Which of the crystals of four elements has the wanted minimum direct gap?

Consider 8 crystals of four elements. Using HSE06 in the unnamed code, we calculate the minimum direct gap candidate by candidate until one reaches 5.780 eV within 0.200 eV.

The formation energy of every candidate is already known from earlier calculations, and the values are collected in the following table.

| candidate | structure | formation energy (eV/atom) |
|---|---|---|
| La2ScInO6 | C2/m | -3.1210 |
| LiScRhSb | F-43m | -1.0702 |
| ScAlIn2O6 | C2/m | -2.4131 |
| ScInB2O6 | R-3 | -2.6658 |
| Li2TaNbO6 | R3 | -2.7295 |
| La2ScGaO6 | C2/m | -3.2342 |
| Ba3ZnP2O | P4/mmm | -1.3327 |
| La2ScAlO6 | C2/m | -3.5457 |

Earlier results for crystals of four elements show that formation energy and minimum direct gap mostly move in opposite directions, so that a higher formation energy tends to go with a smaller value of minimum direct gap. We use this to guide the choice among the candidates.

For Li2TaNbO6, our first candidate, the result is 5.198 eV. The value lies below the target, so the next candidate should have a lower formation energy. We take La2ScInO6, with -3.1210 eV/atom, and obtain 5.868 eV. The result meets the condition, so this is the crystal sought, found after two runs.